In2SiGeO7 (Cm): adjusting biaxial strain in the (001) plane to obtain a required minimum direct gap

This brief records a search for the biaxial strain in the (001) plane that brings the minimum direct gap of In2SiGeO7 (Cm) to 2.934 eV, to within 0.020 eV, using SCAN as implemented in GPAW 26.7.0. The structures used here are those obtained from an earlier relaxation with r2SCAN. The admissible settings are limited to -1.5, 0, +1.5 and +3 %.

Starting at 0 %, the value obtained is 3.094 eV. A second run is needed to find the direction, the first value being too high. It is made at +1.5 % and gives 2.938 eV. With this result inside the tolerance, the search stops.